Among 10 films that contain nitrogen, one with a minimum direct gap of 0.614 eV within 0.100 eV is sought. Each candidate is calculated separately using LDA in the unnamed code. For each candidate, the mean nearest-neighbour distance is already known from earlier calculations and is shown in the table.

| candidate | crystal structure | film | mean nearest-neighbour distance (Å) |
|---|---|---|---|
| Al2GaInN4(100) | I-4 | 9.0 Å | 1.853 |
| Y2ScInN4(11-20) | R-3m | 8.3 Å | 2.199 |
| SiGeN2O(100) | P2_1 | 4.8 Å | 1.644 |
| AlN(110) | zinc blende | 13.8 Å | 1.847 |
| Ga5AsP2N2(11-20) | R3m | 7.2 Å | 2.067 |
| Zr2SN2(11-20) | P6_3/mmc | 3.6 Å | 2.114 |
| YSc2In2N5(010) | Imm2 | 4.6 Å | 2.212 |
| BN(11-20) | wurtzite | 5.1 Å | 1.452 |
| In4As3N(11-20) | R3m | 10.2 Å | 2.410 |
| MgSnN2(11-20) | R3m | 6.7 Å | 1.989 |

The choice was guided by earlier results for films that contain nitrogen, in which a larger mean nearest-neighbour distance mostly comes with a smaller minimum direct gap.

1. The search begins with BN(11-20), which gives 3.813 eV.
2. Because the result is too high, Y2ScInN4(11-20) is calculated next, as its mean nearest-neighbour distance of 2.199 Å is larger. It gives 0.610 eV.

With this result the search is complete: this crystal is the one required.